The biaxial strain in the (001) plane at which Bi2Sb2Te3S3 (R3m) reaches a desired band gap

To find where the band gap of Bi2Sb2Te3S3 (R3m) comes to 0.358 eV, within 0.006 eV, we vary the biaxial strain in the (001) plane and calculate each setting with PBE+D3(BJ) in Quantum ESPRESSO 7.5. Only the settings 0, +1, +2 and +3 % are available for calculation.

The first run, at +3 %, gives 0.318 eV.

No setting lies past the first one, and that first run gives a value that is too low. The search therefore turns to the remaining side and tries +1 %, which produces 0.376 eV.

Fitting a straight line to the last two runs, we expect the target at about +1.6 %. The run at +2 %, the nearest setting, returns 0.345 eV.

The target of 0.358 eV lies between the results for +1 % and +2 %, two neighbouring settings, yet neither result falls within the tolerance. The closer one is +2 %, with 0.345 eV. A straight line between the two results reaches the target at about +1.6 %.